Search among crystals of space group P6_3mc that contain carbon for a wanted lattice parameter a

The task was to find which of 11 crystals of space group P6_3mc that contain carbon had a lattice parameter a of 3.438 Å, within 0.020 Å. The lattice parameter a was calculated with PBE+D3(BJ) in VASP for one candidate at a time.

The mean atomic mass of each candidate was already known and is listed below.

| candidate | mean atomic mass (u) |
|---|---|
| VBiC2 | 71.0 |
| SiC | 20.0 |
| GePbC2 | 76.0 |
| NbSbC2 | 59.7 |
| GePb2C | 124.8 |
| GeC | 42.3 |
| TaPC2 | 59.0 |
| VPC2 | 26.5 |
| NbBiC2 | 81.5 |
| TaBiC2 | 103.5 |
| NbPC2 | 37.0 |

Previous results for crystals of space group P6_3mc that contain carbon pointed to a larger lattice parameter a in those with a higher mean atomic mass, and this served as the guide for the search.

First, SiC was calculated, giving a lattice parameter a of 3.072 Å. That was too low, so a crystal with a higher mean atomic mass came next: TaPC2, whose mean atomic mass was 59.0 u. It gave 3.037 Å. Against expectation from the rule of thumb, the value for TaPC2 moved away from the target, so other factors besides mean atomic mass played a part. The search was continued. With the result too low, we chose TaBiC2, whose mean atomic mass of 103.5 u was higher. Its calculation gave 3.447 Å. This was the crystal we had been looking for, and the search ended there.